Among 10 crystals of three elements, one with a band gap of 1.4 eV, to within 0.1 eV, is sought. Each candidate is calculated in turn with PBEsol+SOC in GPAW. Before these calculations, all structures had been relaxed with PBEsol. The table lists the known mean atomic mass of every candidate.

| candidate | structure | mean atomic mass (u) |
|---|---|---|
| CaBrCl | P2/m | 51.8 |
| Al2InAs3 | Imm2 | 65.6 |
| Cs2PdCl6 | Fm-3m | 65.0 |
| TaSnC2 | P3m1 | 80.9 |
| Al2InSb3 | Imm2 | 89.0 |
| Cd2SeS | P3m1 | 84.0 |
| ZrSi2C3 | P6_3mc | 30.6 |
| Al2InP3 | Imm2 | 43.6 |
| TiGeO4 | I-4m2 | 30.7 |
| GaAlSb2 | P-4m2 | 85.1 |

For crystals of three elements, earlier results link the mean atomic mass to the band gap: where the mean atomic mass is higher, the band gap is mostly smaller. The choice of candidates follows this.

The first candidate is TaSnC2, with a band gap of 0.0 eV. Since the value is below the target, Cs2PdCl6 is chosen for its lower mean atomic mass of 65.0 u. Its result is 1.4 eV. The crystal matches the target of 1.4 eV. The search ends after two runs.